Search among crystals that contain arsenic for a given volume per atom

We screen 10 crystals that contain arsenic for a volume per atom of 14.739 Å³, within 0.500 Å³, calculating one candidate after another with r2SCAN in VASP.

The candidates, with their known mean atomic mass:

| candidate | structure | mean atomic mass (u) |
|---|---|---|
| InBAsP | Pmm2 | 57.9 |
| Ga4As3P | I-42m | 66.8 |
| SrPd2As2 | I4/mmm | 90.1 |
| AlGa2As3 | Cc | 65.2 |
| Ga5BAs2N4 | P3m1 | 47.1 |
| Al5GaSb4As2 | Pm | 70.1 |
| TlAsF6 | R-3 | 49.2 |
| Al3Sb2As | I-4m2 | 66.6 |
| MgGeSbAs | Ama2 | 73.4 |
| La3Pt3As4 | I-43d | 130.2 |

In crystals that contain arsenic, earlier results link a higher mean atomic mass mostly to a larger volume per atom. This trend guides which candidate comes next. We start with Al3Sb2As, which gives 27.209 Å³. The value is above the target. A candidate with a lower mean atomic mass, Ga5BAs2N4 at 47.1 u, gives 13.488 Å³. By a straight line through the two latest results, the target lies near a mean atomic mass of 48.9 u. TlAsF6, at 49.2 u, is nearest and gives 14.902 Å³. The result is within tolerance, and the search ends with this crystal after three runs.